## Fe2SnPbO6 (R3): adjusting the strain along [0001] under uniaxial stress to obtain a set volume per atom

This search looked for the strain along [0001] under uniaxial stress that gave Fe2SnPbO6 (R3) a volume per atom of 11.70 Å³, within 0.01 Å³. The volume per atom was calculated with PBEsol, using VASP 6.6.1. Calculations could be done only for the settings -2.4, -1.6, -0.8 and 0 %, and no values between or beyond these were available.

A first run was made at 0 %. It gave 11.81 Å³.
At this point the value was too high. From physics, stretching a crystal usually gives it more volume. Following this, -1.6 % was run next and gave 11.71 Å³.
This was within the tolerance of the target, so the search ended.